### Determination of the pressure that gives TiNbO4 (I-4m2) a prescribed volume per atom

The volume per atom of TiNbO4 (I-4m2) depends on the pressure. The setting at which it reaches 11.58 Å³, within 0.04 Å³, is located here by calculations with PBEsol in VASP 6.6.1. Only the settings 0, 2.5, 5 and 7.5 GPa are accessible to calculation.

A first calculation at 7.5 GPa yields 11.25 Å³. At this stage the result is too low. It is known that pressure lowers the volume per atom, and the search therefore moves to 2.5 GPa, where the value is 11.92 Å³.

Drawing a straight line through the two most recent results, one expects the target at roughly 5.0 GPa. At 5 GPa, the nearest setting to this, the value is 11.60 Å³. This value lies within the tolerance, so no further runs are needed.

The table below records each run in the sequence in which it was performed.

| pressure (GPa) | volume per atom (Å³) |
|---|---|
| 7.5 | 11.25 |
| 2.5 | 11.92 |
| 5 | 11.60 |